Which biaxial strain in the (100) plane brings the density of Cs2Rb2BrCl3 (P4mm) to its target value

The question for this part of the work was at what biaxial strain in the (100) plane the density of Cs2Rb2BrCl3 (P4mm) comes to 3.702 g/cm³, within 0.006 g/cm³. We answered it with PET-MAD-S 1.6 calculations in UPET. The set of settings we were able to run comprises -0.8, 0, +0.8 and +1.6 % and nothing else.

Our starting point was 0 %, where the calculation gave 3.781 g/cm³. The value obtained so far was too high, and since stretching a crystal usually lowers its density, the search moved to +1.6 %, which gave 3.701 g/cm³.

That is close enough to the target of 3.702 g/cm³, and no further runs were needed. Interpolating between the runs, we estimate that exactly 3.702 g/cm³ would be reached at about +1.580 %.